Among 12 crystals of space group C2, a crystal with a minimum direct gap of 6.4 eV, to within 0.2 eV, was sought. Candidates were calculated one after another with GLLB-SC, using GPAW. Structural relaxation had been carried out separately, with PBEsol, prior to these calculations. The table below gives the known mean atomic mass of each candidate.

```
candidate   mean atomic mass (u)
SiO2                       20.03
Al6SbAs2P3                 43.87
Zn2Sn2AsP3                 67.00
Zr3Si3N8                   33.57
TiGe2O6                    32.12
SiSnSe4                    77.11
WSi3O8                     33.01
LiScAs2O7                  28.52
Sb4Te3Se3                 110.68
Zn2BeHgTe4                106.35
Si2SnO6                    30.10
HfTiO4                     48.39
```

For crystals of space group C2, previous results indicated that the mean atomic mass and the minimum direct gap mostly moved in opposite directions, those with a higher mean atomic mass having a smaller minimum direct gap. This informed the selection. Starting with SiSnSe4, the calculation gave 2.0 eV. Being too low, the result led to the choice of Si2SnO6, a crystal with a lower mean atomic mass of 30.10 u, which yielded 6.6 eV. This crystal matched the target of 6.4 eV, and the search ended after two runs.